## The Debye temperature of crystals that contain aluminium: locating a match

We look for a crystal with a Debye temperature of 402 K within 20 K among 8 crystals that contain aluminium. Each candidate gets its own PET-MAD-S 1.6 calculation in UPET 0.3.1.

The table below lists the known mean atomic mass of each candidate.

```json
[
  {"candidate": "AlIn5As2P4 (P3m1)", "mean atomic mass (u)": 72.9},
  {"candidate": "AlGa3P2N2 (P3m1)", "mean atomic mass (u)": 40.8},
  {"candidate": "ScAl3Ga2N6 (Cm)", "mean atomic mass (u)": 29.1},
  {"candidate": "Sc3AlN4 (Pmmm)", "mean atomic mass (u)": 27.2},
  {"candidate": "TiAl4Cu (Cmme)", "mean atomic mass (u)": 36.6},
  {"candidate": "TaAl3 (I4/mmm)", "mean atomic mass (u)": 65.5},
  {"candidate": "Al2GaInSb4 (P-4m2)", "mean atomic mass (u)": 90.7},
  {"candidate": "Nb4Al3 (P6/mmm)", "mean atomic mass (u)": 64.7}
]
```

Earlier results for crystals that contain aluminium show that those with a higher mean atomic mass mostly have a lower Debye temperature. We use this to guide the choice.

1. First we compute AlIn5As2P4 and find a Debye temperature of 280 K.
2. That is too low, so we take a crystal with a lower mean atomic mass: Nb4Al3, with 64.7 u. It gives 520 K.
3. Fitting a straight line to the last two results places the target at a mean atomic mass of about 68.7 u. TaAl3, at 65.5 u, is the closest of those left, and its result is 506 K.

The search uses three runs in total. Its results and its guiding rule narrow the mean atomic mass down to the range between 65.5 u and 72.9 u. The list of untried candidates contains nothing in that range, so we end the search with TaAl3 as the closest case, at 506 K.